# Crystals that contain hafnium: which one has the wanted band gap

The target is a band gap of 3.84 eV, with a tolerance of 0.20 eV. There are 15 crystals that contain hafnium to choose from. Each band gap comes from an r2SCAN calculation in VASP. The structures used here come from an earlier relaxation with PBE.

Each candidate has a known mean atomic mass. These values are listed here.

```
candidate           structure  mean atomic mass (u)
HfSiO4                   Pmma                    45
Hf5NbC6                  C2/m                    88
Hf2SiSnO8               I-4m2                    53
Sc3Hf3FeTe2              Amm2                   109
Hf2Nb2MoN5               I4mm                    71
HfPbO3       cubic perovskite                    87
Sr2ZrHfO6                C2/m                    54
HfTiMoN3                 P3m1                    61
RbYHf2O6               P4/mmm                    63
ZrHf5N6                  C2/m                    89
HfSi4Ge6Sn               C222                    70
CaHfTeO2                 I4mm                    76
HfTi2O6                 P-3m1                    41
HfSnO4                   Pmma                    60
ZrHfH4                   C2/m                    46
```

Earlier results for crystals that contain hafnium show a trend. Those with a higher mean atomic mass mostly have a smaller band gap. This trend guides the choice of candidates. The first crystal tried is RbYHf2O6, with a band gap of 3.55 eV. This is too low. So a crystal with a lower mean atomic mass is next: HfSnO4, with 60 u. It gives 3.40 eV. The result for HfSnO4 moved away from the target, against the rule of thumb. So the mean atomic mass is not all that counts. The search goes on. Being below the target, this pointed towards a lower mean atomic mass, so I took Hf2SiSnO8 next, with a mean atomic mass of 53 u, and got 3.93 eV. This crystal meets the target. No further candidates were checked.